This search uses PBEsol in the unnamed code to find out at which isotropic strain the pressure of SrO (rock salt) comes to 8.2 GPa, within 0.8 GPa. For this, the options are -3, -2.5, -2, -1.5, -1, -0.5, +0.5, +1, +1.5, +2, +2.5 and +3 %, with nothing outside that list.

At +1 %, the first result is -2.6 GPa. So far the result is too low, and compressing the lattice raises the pressure. That points to +0.5 %, and the run there gives -1.4 GPa. A straight line through the last two runs reaches the target at about -3.50 %. The nearest available setting is -3 %, which gives 10.5 GPa. The last two runs, joined by a straight line, suggest about -2.32 %. At -2.5 %, the nearest setting on offer, the result is 8.5 GPa. That falls within tolerance, which finishes the search in four runs.